## Searching crystals of space group Pm that contain phosphorus for a crystal with a given formation energy

The search covers 11 crystals of space group Pm that contain phosphorus and stops at one whose formation energy is −0.2014 eV/atom, within 0.0200 eV/atom. Calculations use PBE in VASP, one candidate per run.

The following table lists the volume per atom for each candidate, taken from earlier calculations.

| candidate | volume per atom (Å³) |
|---|---|
| ScZrMn12P7 | 12.3 |
| In3BP4 | 22.2 |
| In10SbAsP8 | 27.7 |
| La2Mn3Cu9P7 | 14.8 |
| Ga4SbAs2P | 24.4 |
| In4SbAs2P | 30.4 |
| Tm2Mn3Cu9P7 | 14.0 |
| Al3BP2N2 | 13.3 |
| In8As3P5 | 27.6 |
| Al4SbAs2P | 24.3 |
| Al3GaIn4As2P6 | 24.2 |

In crystals of space group Pm that contain phosphorus, the formation energy is mostly higher when the volume per atom is larger, as earlier results show. The search uses this trend to pick candidates. The search starts with In8As3P5, which gives −0.2247 eV/atom. With the value too low, In10SbAsP8 follows, with a larger volume per atom of 27.7 Å³. It yields −0.1994 eV/atom. This crystal is the one that was looked for, and the search ends after two runs.